This section determines which pressure brings the volume per atom of WMo2N3 (Cmc2_1) to 9.846 Å³ within 0.010 Å³, using r2SCAN in VASP. Calculations are available only at 0, 2.5, 5, 7.5 and 10 GPa.

The search starts at 0 GPa, where the result is 10.043 Å³.

So far the value is too high. It is known that pressure lowers the volume per atom. The next run accordingly used 5 GPa and obtained 9.913 Å³.

A straight line through the last two runs reaches the target at about 7.6 GPa. The nearest available setting is 7.5 GPa, which gives 9.852 Å³.

The value falls within the tolerance, which ends the search after three runs.